We look for the pressure at which C11F7 (C2/m) has a minimum direct gap of 3.08 eV. A result within 0.01 eV of this counts as a match. All runs use HSE06+D3 in VASP. Before we look for an answer, keep in mind that calculations can only be run at a fixed set of settings, namely 0, 2, 4 and 8 GPa.

As a starting point we choose 0 GPa, and the calculation gives 3.13 eV.

With 2 GPa, the next run gives 3.08 eV. We chose this setting because the first run, made at one end of the range, gave a value that was too high, which leaves only the settings on one side. This is within the tolerance, so we stop. In total the search needed two runs.